At which biaxial strain in the (110) plane does the volume per atom of GaCuSe2 (I-42d) come to 21.635 Å³, within 0.030 Å³? Runs with HSEsol in VASP were made to find out. Only the settings 0, +0.75, +1.5 and +2.25 % were available for the runs.

The first run, at 0 %, gave 21.350 Å³. The value so far was too low. Since stretching a crystal usually gives it more volume, the next run used +1.5 %, which gave 21.772 Å³.

A straight line through the last two runs reached the target at about +1.01 %. The nearest setting available, +0.75 %, gave 21.651 Å³. The value lay within the tolerance, which ended the search.